## Matching a prescribed minimum direct gap within crystals of space group Pmm2

Calculations with r2SCAN in the unnamed code, carried out for one candidate at a time, are used to find which of 13 crystals of space group Pmm2 has a minimum direct gap of 2.664 eV within 0.100 eV. Values of formation energy for the candidates, obtained in earlier calculations, are collected in the table below.

| candidate | formation energy (eV/atom) |
|---|---|
| ZrHf2SnO8 | -3.226 |
| MgZr2PbS6 | -1.373 |
| TiSnPb2O6 | -2.053 |
| Ga6Sb5P | -0.249 |
| W3TeO12 | -1.929 |
| ZrTi2Pb3O9 | -2.594 |
| Ta2NbSbO10 | -2.552 |
| BeCdSeS | -0.848 |
| LaTaPb2O6 | -2.437 |
| SrCaTiSnO6 | -2.908 |
| Cs2Cd2Br3Cl3 | -1.686 |
| KScZr2O6 | -3.299 |
| Ga2In2AsP3 | -0.413 |

Among crystals of space group Pmm2, a higher formation energy has in earlier results mostly gone together with a smaller minimum direct gap, and the selection follows this relation.

Calculated first, BeCdSeS has a minimum direct gap of 2.043 eV. The value lies below the target. The search therefore moves to MgZr2PbS6, with a lower formation energy of -1.373 eV/atom, and obtains 2.086 eV. A result below the target calls for a crystal with a lower formation energy. The next candidate, W3TeO12 (-1.929 eV/atom), gives 1.792 eV. Against the expected trend, W3TeO12 gives a result further from the target. The formation energy is evidently not the only factor, and the search goes on. As the result falls short of the target, the next candidate has a lower formation energy. This is ZrTi2Pb3O9, at -2.594 eV/atom, which gives 2.663 eV. With its result inside the tolerance, this crystal is the one sought, and no further candidates are examined.